# Pressure required for a target volume per atom in Na6GeS (P-6m2)

Which pressure brings the volume per atom of Na6GeS (P-6m2) to 24.1 Å³, within 0.2 Å³? PBEsol calculations in VASP are made at several settings to find out. Runs are available only at 0, 1, 2 and 4 GPa.

The run at 0 GPa comes first and gives 25.2 Å³.
It is known that pressure lowers the volume per atom. The value so far being too high, 1 GPa was chosen next and gave 24.1 Å³.
This is within the tolerance. The search ends after two runs.